The aim is to find the biaxial strain in the (111) plane at which the strain normal to the plane of C (diamond) equals -0.062 %, within a tolerance of 0.007 %. The calculations use AIREBO in LAMMPS. The set of settings at which calculations were possible is limited to -1, -0.5, +0.5 and +1 %.

At -0.5 %, the initial run yields -0.033 %.

As the value is too high and the direction of change is not yet known, a further calculation is performed at -1 %. It gives -0.063 %.

This lies within the tolerance around the target of -0.062 %, and the search ends after two runs.

An interpolation between the runs places the exact value of -0.062 % at approximately -0.983 %.